## Finding a target Young's modulus among crystals that contain silicon

Target: a Young's modulus of 187 GPa, within 9 GPa, among 12 crystals that contain silicon. Calculations are MACE-MPA-0 in MACE 0.3.16, one candidate per run. Listing the volume per atom of each candidate, taken from calculations done before:

```
candidate          volume per atom (Å³)
SiGeSn2O8 (Cmm2)                 10.620
SiSn (wurtzite)                  27.373
VCo4Si10 (I4/mmm)                13.455
CoPtRuSi6 (I4mm)                 14.726
Ni6PtRuSi8 (Pm)                  12.768
Si3Ge3Sn2 (Pm)                   25.041
Co2NiRuSi8 (Pmm2)                13.623
SiGe3Sn2N8 (C2)                  12.585
TiVSi2 (Pmm2)                    13.679
W2MoSi4Ge2 (Cm)                  14.059
LaScSi2O7 (C2)                   13.063
Pd3Pt3Si2Ge (P-6)                15.048
```

I go by a trend among crystals that contain silicon: a larger volume per atom usually comes with a lower Young's modulus.

1. The first candidate is Si3Ge3Sn2, and its Young's modulus comes out as 80 GPa.
2. The result is below the target, so I picked Pd3Pt3Si2Ge, with a smaller volume per atom of 15.048 Å³. Result: 126 GPa.
3. That falls short, so I went to a smaller volume per atom with SiGe3Sn2N8 (12.585 Å³): 189 GPa.

Close enough to 187 GPa. This is the one.